The task is to find the share of Sb replaced by Bi that gives In4SbAsP2 (P1) a volume per atom of 28.899 Å³. The result may differ from the target by 0.030 Å³. Each run uses PBEsol in VASP 6.6.1. Calculations are available only at 0, 33.3, 66.7 and 100 %.

The search starts at 33.3 %. The result is 28.503 Å³. The first value lies below the target. One run cannot tell which way to move. A second run at 66.7 % gives 28.703 Å³. A straight line through the last two runs reaches the target at about 99 %. The nearest available setting is 100 %. It gives 28.913 Å³. That meets the target of 28.899 Å³. No further runs are needed.